Among 13 crystals with the Heusler structure, we look for a Fermi velocity of 4.698 ×10⁵ m/s, within 0.300 ×10⁵ m/s, by computing one candidate at a time with WC in GPAW 26.7.0.

Earlier calculations provide the mean nearest-neighbour distance of each candidate, listed in the following table.

| candidate | mean nearest-neighbour distance (Å) |
|---|---|
| LiMg2Tl | 2.99 |
| LiInAg2 | 2.82 |
| ZrCdCu2 | 2.73 |
| ZrAlCu2 | 2.68 |
| ZrCu2Hg | 2.74 |
| LiGa2Rh | 2.61 |
| LiAl2Pt | 2.63 |
| CrAlFe2 | 2.43 |
| MgZnNi2 | 2.52 |
| LiIn2Rh | 2.79 |
| Mg2PdPt | 2.72 |
| MnGaPd2 | 2.65 |
| AlFe2Mo | 2.51 |

We select candidates using earlier results for crystals with the Heusler structure, in which a larger mean nearest-neighbour distance mostly accompanies a higher Fermi velocity.

We start with MnGaPd2 and obtain a Fermi velocity of 6.298 ×10⁵ m/s.

A smaller mean nearest-neighbour distance should lower the result, so we calculate LiGa2Rh, with 2.61 Å, and find 8.125 ×10⁵ m/s.

With LiGa2Rh, the value moves the wrong way, which shows that factors besides the mean nearest-neighbour distance matter. We proceed with further candidates. To bring the value down, we move to CrAlFe2, which has a smaller mean nearest-neighbour distance (2.43 Å). Its result is 1.171 ×10⁵ m/s.

A linear estimate from the last two results places the target near a mean nearest-neighbour distance of 2.52 Å. The nearest remaining candidate, MgZnNi2 with 2.52 Å, yields 4.545 ×10⁵ m/s.

This crystal fulfils the criterion, which concludes the search.